Among 10 crystals that contain selenium, I looked for a c-axis phonon-limited resistivity at 300 K of 28.4 μΩ cm to within 2.0 μΩ cm, calculating one candidate at a time with PBEsol in the unnamed code. Here is the Drude plasma energy of each candidate, as found in earlier calculations.

```
candidate  structure  Drude plasma energy (eV)
VSe          WC type                     4.120
PdSe       NiAs type                     5.082
Sc2TeSe         R-3m                     3.125
Sc2SeS          R-3m                     4.040
Sc2PSe          R-3m                     4.574
Sc2GeSe         R-3m                     2.921
NiSe       NiAs type                     5.338
PdTeSe          P3m1                     5.316
Sc2AsSe         R-3m                     4.774
ScSe       NiAs type                     3.680
```

For crystals that contain selenium, earlier results show a clear tendency: a higher Drude plasma energy mostly comes with a lower c-axis phonon-limited resistivity at 300 K. I let this guide the choice.

1. The search opens with Sc2TeSe, whose c-axis phonon-limited resistivity at 300 K turns out to be 136.2 μΩ cm.
2. The value is too high, so the next candidate has a higher Drude plasma energy: NiSe, at 5.338 eV, giving 19.0 μΩ cm.
3. Drawing a straight line through the last two results, I expect the target near a Drude plasma energy of 5.161 eV. The closest candidate left is PdSe, at 5.082 eV, which gives 27.1 μΩ cm.

With this, the search is over: this crystal is the one I was after.